Which of 10 crystals of space group R3m has an elastic constant C12 of 30 GPa, within 1 GPa? The elastic constant C12 is calculated with r2SCAN+D3(BJ) in VASP 6.6.1, one candidate at a time. Here is the formation energy for each candidate, taken from earlier calculations.

| candidate | formation energy (eV/atom) |
|---|---|
| BiSbS3 | -0.3816 |
| BiSbSe3 | -0.3517 |
| WS2 | -0.9801 |
| GaInSe2 | -0.6429 |
| In2TeSe | -0.5358 |
| SeCO | -0.3526 |
| Ga2TeSe | -0.5179 |
| GaInS2 | -0.7491 |
| Al2TeSe | -0.5849 |
| BiSbTe3 | -0.1980 |

Among crystals of space group R3m, a higher formation energy has mostly gone with a lower elastic constant C12 in earlier results. That is used here to pick candidates.

1. We start with SeCO. Its elastic constant C12 comes out at 4 GPa.
2. That is too low, so a crystal with a lower formation energy is next: GaInS2, whose formation energy is -0.7491 eV/atom. It gives 30 GPa.

That is a match, which ends the search after two runs.